### The pressure at which TiCu (P4/nmm) reaches a set lattice parameter a

This section looks for the pressure that gives TiCu (P4/nmm) a lattice parameter a of 3.0289 Å, within 0.0030 Å. All runs use PET-OMAD-S in UPET. Calculations are available only at 0, 2, 4, 6 and 8 GPa.

The starting point is 0 GPa. There the value is 3.0819 Å. A result that is too high calls for a change of setting. The change is chosen because pressure usually shortens the lattice parameters. 4 GPa is taken next. It yields 3.0540 Å. A linear estimate from the last two runs puts the target near 7.6 GPa. The closest setting that can be used is 8 GPa. The run there gives 3.0293 Å. The target of 3.0289 Å is met at 8 GPa, with 3.0293 Å. In total, three runs were needed.